# A crystal with a chosen Debye temperature among crystals of the NiAs type

Aim: find which of 12 crystals of the NiAs type has a Debye temperature of 422.5 K, within 20.0 K. The Debye temperature is calculated with PET-OMAD-S in UPET 0.3.1, one candidate at a time.

Earlier calculations give the mean nearest-neighbour distance of each candidate. The table lists them.

\begin{tabular}{lr}
\hline
candidate & mean nearest-neighbour distance (Å) \\
\hline
TiS & 2.448 \\
RhTe & 2.715 \\
PtBi & 2.807 \\
ScN & 2.260 \\
AlP & 2.514 \\
AlSb & 2.849 \\
AuSn & 2.816 \\
HfN & 2.248 \\
NbP & 2.525 \\
NbAs & 2.614 \\
ScS & 2.594 \\
AlAs & 2.622 \\
\hline
\end{tabular}

Earlier data on crystals of the NiAs type: mean nearest-neighbour distance and Debye temperature mostly move in opposite directions. So a larger mean nearest-neighbour distance points to a lower Debye temperature. This guides the selection.

The first candidate, AlSb, gives 211.4 K. Too low. So the next candidate has a smaller mean nearest-neighbour distance. This is AlAs, at 2.622 Å. Result: 311.5 K. This is too low. The next choice is AlP, whose mean nearest-neighbour distance is smaller, at 2.514 Å. It gives 478.8 K. A straight line through the last two results puts the target at a mean nearest-neighbour distance of about 2.550 Å. Of the candidates left, NbP comes nearest with 2.525 Å, and it gives 526.1 K. This step went away from the target, although the rule of thumb said otherwise. So the mean nearest-neighbour distance does not explain everything. NbP is set aside, and the search continues. To bring the value down, NbAs is taken next, with a larger mean nearest-neighbour distance of 2.614 Å. It gives 423.8 K. It meets the target of 422.5 K within the tolerance. The search stops after five runs.